Finding a suitable substitution energy among point defects in crystals that contain silicon

Which of 11 point defects in crystals that contain silicon has a substitution energy of 3.731 eV, within 0.100 eV? To answer this, we calculate the substitution energy with PET-OMat-S+D3(BJ) in UPET, one candidate at a time.

The table below lists the change in volume per atom of each candidate, taken from earlier calculations.

```
candidate   crystal structure                      defect  change in volume (%)
Zr3Si5C8                  P-4  Sb-doped, cell of 32 atoms                  2.62
ZrPtSi                   Pnma  Pd-doped, cell of 24 atoms                  0.01
Si3N4                    P31c  Ce-doped, cell of 28 atoms                  6.38
Ru4Si3Ge                   R3  Mn-doped, cell of 32 atoms                 -0.56
SiGe5N8                    Pm  Se-doped, cell of 28 atoms                  3.12
Hf2Si2SeS                P4mm   C-doped, cell of 24 atoms                 -1.37
Cd2Si2As3P                 C2  Ge-doped, cell of 32 atoms                  0.98
GeSiC2                  P-6m2  Ga-doped, cell of 36 atoms                 -0.25
Si2Ge3SnN8                R3m  Sb-doped, cell of 28 atoms                  3.83
In2Si2O7                 C2/m  Ti-doped, cell of 44 atoms                 -1.40
Si3Ge3N8                  P-6   C-doped, cell of 28 atoms                  0.99
```

For point defects in crystals that contain silicon, a larger change in volume per atom has mostly gone together with a higher substitution energy in earlier results. We use this to decide which candidate to try. For the first candidate, Se-doped SiGe5N8, the substitution energy is 3.190 eV. Below the target: a larger change in volume per atom is needed, and Sb-doped Si2Ge3SnN8, at 3.83 %, gives 3.746 eV. This crystal therefore meets the target, and the search stops after two runs.